Among 13 crystals of space group P-6m2, one with a maximum zone-centre phonon frequency without LO shift of 596.8 cm⁻¹, within 20.0 cm⁻¹, is sought. Calculations use r2SCAN in the unnamed plane-wave code, for one candidate at a time.

The following table lists the bulk modulus of the candidates. All values come from earlier calculations.

| candidate | bulk modulus (GPa) |
|---|---|
| Ta2NbCN2 | 328.37 |
| Ag2AuSn | 85.24 |
| WN2 | 376.18 |
| TiAl2Ag | 114.53 |
| K2ZnCdBi2 | 21.15 |
| Ta4NbP5 | 206.62 |
| Zr3HfN4 | 263.27 |
| Zr3MoN4 | 273.39 |
| ZrTaN2 | 303.53 |
| NiRu3 | 299.81 |
| Zr2TiNbN4 | 278.95 |
| InAu2Sb | 90.68 |
| ZrNb3N4 | 311.49 |

Earlier results for crystals of space group P-6m2 show that those with a higher bulk modulus mostly have a higher maximum zone-centre phonon frequency without LO shift. This guides the choice of candidate.

Zr2TiNbN4 is calculated first. It gives 658.0 cm⁻¹. The result is too high. We turn to a lower bulk modulus and choose Zr3MoN4 (273.39 GPa). It yields 591.8 cm⁻¹. This is the crystal that was sought.